## Selection of a crystal with a target Sommerfeld coefficient from crystals of two elements

To find which of 14 crystals of two elements has a Sommerfeld coefficient of 1.86 mJ/(K²·mol of atoms) within 0.10 mJ/(K²·mol of atoms), calculations with PBEsol+DMFT in w2dynamics were carried out candidate by candidate. Prior to these calculations, the structures were relaxed with r2SCAN. The DMFT results are for the paramagnetic state at 600 K.

Values of the quasiparticle mass enhancement, obtained in earlier calculations, are available for all candidates and are listed below.

```json
[
  {"candidate": "VC (rock salt)", "mass enhancement": 1.2},
  {"candidate": "V8N (P4_2/mnm)", "mass enhancement": 1.3},
  {"candidate": "Mo3N (P6_322)", "mass enhancement": 1.1},
  {"candidate": "TaMo (Cmmm)", "mass enhancement": 1.0},
  {"candidate": "Al3Co (P6_3/mmc)", "mass enhancement": 1.1},
  {"candidate": "NbAl3 (Cu3Au type)", "mass enhancement": 1.1},
  {"candidate": "V2Ga (I4/mmm)", "mass enhancement": 1.4},
  {"candidate": "NbB2 (R-3m)", "mass enhancement": 1.1},
  {"candidate": "Nb2Se5 (C2/m)", "mass enhancement": 1.0},
  {"candidate": "Al2Ru (antifluorite)", "mass enhancement": 1.1},
  {"candidate": "Nb2Cu3 (I4/mmm)", "mass enhancement": 1.1},
  {"candidate": "Ti2O (CdI2 type)", "mass enhancement": 1.2},
  {"candidate": "NiSn (CsCl type)", "mass enhancement": 1.2},
  {"candidate": "CoSn (NiAs type)", "mass enhancement": 1.5}
]
```

Among crystals of two elements, a larger quasiparticle mass enhancement has been found in earlier results to go mostly with a larger Sommerfeld coefficient, and the choice of candidates was guided accordingly. The search was begun with TaMo, for which 1.70 mJ/(K²·mol of atoms) was obtained. As the value fell short of the target, Mo3N, whose quasiparticle mass enhancement is larger at 1.1, was calculated next and gave 1.92 mJ/(K²·mol of atoms). The search was accordingly concluded, this crystal being the one that was looked for.